This search covers 13 crystals of space group P-6m2 and looks for a mean nearest-neighbour distance of 2.6595 Å within 0.0200 Å, using rev-vdW-DF2 as implemented in VASP for one candidate after another. The table below lists the mean atomic mass of each candidate, which is already known.

| candidate | mean atomic mass (u) |
|---|---|
| HfMoTe2Se2 | 114.60 |
| Ga2SbBr | 85.28 |
| NiRu5 | 94.01 |
| MgPbSe2 | 97.36 |
| HfMoTe4 | 130.81 |
| Re3MoTe8 | 139.61 |
| ScNi6AsP3 | 51.36 |
| TiWTe2Se2 | 107.47 |
| AlP | 28.98 |
| TaFeSe4 | 92.11 |
| HfTeSe | 128.35 |
| TiMoSe2S2 | 60.98 |
| WMoP2Br2 | 83.59 |

A useful guide for crystals of space group P-6m2: in earlier results, a higher mean atomic mass mostly came with a larger mean nearest-neighbour distance. We choose candidates with this in mind. For Re3MoTe8, the first candidate, the mean nearest-neighbour distance is 2.7105 Å. Above target, so we go to HfMoTe4, whose mean atomic mass is lower at 130.81 u. Result: 2.8132 Å. This goes against our rule of thumb: HfMoTe4 took us away from the target. So the mean atomic mass is only a rough guide, and the search goes on. To bring the value down we choose a lower mean atomic mass: NiRu5 has 94.01 u and gives 2.5936 Å. A straight line through the last two results puts the target at a mean atomic mass of about 105.05 u. Of the candidates left, TiWTe2Se2 comes nearest (107.47 u), and it gives 2.6588 Å. With 2.6588 Å, TiWTe2Se2 meets the target of 2.6595 Å, so we stop here after four runs.